Search among 10 crystals of four elements for one with a band gap of 0.85 eV, with a tolerance of 0.10 eV. The band gap of each candidate is calculated in turn, with PBEsol in SIESTA.

Earlier calculations already give the mean nearest-neighbour distance of every candidate, listed below.

| candidate | structure | mean nearest-neighbour distance (Å) |
|---|---|---|
| GaCu3Ag3Sb | R3m | 2.60 |
| Na2Nb2S3O3 | R3 | 2.17 |
| Sr2TiSnO6 | Fm-3m | 2.12 |
| InCuSO | R3m | 2.28 |
| In4Te2SeS | I-4m2 | 2.87 |
| Li2TiMoO6 | R3 | 1.87 |
| ScAlCdAg | F-43m | 2.88 |
| ZrHf2VO8 | C2/m | 2.11 |
| Sr2TaAlO6 | R-3 | 2.09 |
| Zn2GaIn3O8 | R-3m | 2.05 |

Previous data on crystals of four elements link a larger mean nearest-neighbour distance to a smaller band gap in most cases, and that steers which candidate comes next. A first calculation on Zn2GaIn3O8 returns 1.36 eV. Above target, so the next pick is Na2Nb2S3O3, whose mean nearest-neighbour distance, 2.17 Å, is larger. Result: 0.84 eV. Close enough to 0.85 eV. This crystal is the one, found after two runs.